Pressure required for a given volume per atom of Si3Ge (R3m)

Calculations with Tersoff in LAMMPS are used to find the pressure that brings the volume per atom of Si3Ge (R3m) to 19.852 Å³ within 0.040 Å³. Only the following settings can be evaluated: 0, 1, 2, 3 and 4 GPa.

At 0 GPa, the initial run gives 20.641 Å³. With the result too high, the next setting is chosen on the side indicated by physics: pressure lowers the volume per atom. The run at 1 GPa returns 20.422 Å³.

Using a linear estimate from the last two runs, the target lies at about 3.6 GPa. The nearest available setting, 4 GPa, gives 19.832 Å³. This is within the tolerance of the target, and the search ends.